Our aim was to locate the biaxial strain in the (001) plane at which HfO2 (P4_2/nmc) has a minimum direct gap of 4.283 eV, allowing a deviation of 0.030 eV, and we did this through a series of PBEsol calculations in FLEUR. Before these calculations, the crystal structures had been relaxed with LDA. Only the settings 0, +0.75, +1.5 and +2.25 % were available for runs, and no values between them have been computed.

A first run at 0 % yielded 4.696 eV. Since the first result was too high and had come from a setting at the edge of the range, every remaining candidate lay on a single side of it. The search moved to +0.75 %, and this run gave 4.568 eV. The last two runs, joined by a straight line, point to about +2.42 %. At +2.25 %, the nearest setting we could use, the calculation gave 4.217 eV. The runs at +0.75 % and +2.25 % enclose the target, and a run at +1.5 %, between the two, gave 4.391 eV. The settings +1.5 % and +2.25 % are neighbours, and the target of 4.283 eV lies between their results, yet both miss it by more than the tolerance allows. The closest result came from +2.25 %, at 4.217 eV, and a linear interpolation suggests the target would be reached at about +1.97 %.